Goal: a band gap of 1.17 eV, within 0.10 eV. Candidates: 11 crystals that contain bismuth. Method: PBE in CP2K, one candidate per run. The crystal structures were relaxed beforehand with a different method, PBEsol.

Each candidate's mean atomic mass is known in advance. It is given below.

```
candidate         mean atomic mass (u)
Li3Bi (P6_3/mmc)                  57.4
Sc3BiO6 (R3)                      44.0
Cd3BiP (Cmme)                    115.4
Al3BiO6 (Pm)                      38.6
SrAg4BiSb (R3m)                  121.4
NbBiO4 (P-1)                      61.0
GaTlBi2 (P4/mmm)                 173.0
Al2FeBiO6 (R3)                    41.5
La2BiSb (R-3m)                   152.1
Li2VBiO6 (R3)                     37.0
Cd3Bi2 (Pn-3m)                   151.0
```

For crystals that contain bismuth, those with a higher mean atomic mass mostly have a smaller band gap. This guides the choice. First candidate: Cd3BiP. Result: 0.00 eV. The result is below the target. We pick a crystal with a lower mean atomic mass. This is Li3Bi, at 57.4 u. It gives 0.33 eV. Too low. Next is Li2VBiO6, whose mean atomic mass is lower (37.0 u). The result is 1.15 eV. The result meets 1.17 eV. This is the crystal we sought, found after three runs.